# The volume per atom of crystals of three elements and the search for a match

Which of 9 crystals of three elements has a volume per atom of 10.322 Å³, within 0.700 Å³? We calculate the volume per atom for one candidate at a time, with MACE-MPA-0 in MACE 0.3.16. For each candidate, the table shows its known mean atomic mass.

| candidate | mean atomic mass (u) |
|---|---|
| ScCrC2 (P6_3/mmc) | 30.2 |
| BaZrS3 (P6_3/mmc) | 64.9 |
| Ta2NbSi6 (C222) | 69.3 |
| AlB2N3 (Cmc2_1) | 15.1 |
| Rb2SnI6 (P2_1/c) | 116.8 |
| PrYH6 (P4/mmm) | 29.5 |
| Al2SbAs (Pmn2_1) | 62.7 |
| ZrTi2C3 (I4/mmm) | 37.2 |
| Mg2Sc6N (Fm-3m) | 36.9 |

Earlier results for crystals of three elements show a pattern. Those with a higher mean atomic mass mostly have a larger volume per atom. This guides the choice of the next candidate.

The search begins with Ta2NbSi6. The calculation gives 14.521 Å³. To bring the value down, we need a lower mean atomic mass. Al2SbAs has 62.7 u and gives 26.307 Å³. The result for Al2SbAs moved away from the target, against the rule of thumb. So the mean atomic mass is not all that counts. The search goes on. To bring the value down, we need a lower mean atomic mass. PrYH6 has 29.5 u and gives 9.540 Å³. Fitting a straight line to the last two results gives a mean atomic mass of about 31.0 u. So ScCrC2 is next, at 30.2 u. Its result is 10.092 Å³. This is the crystal the search was looking for.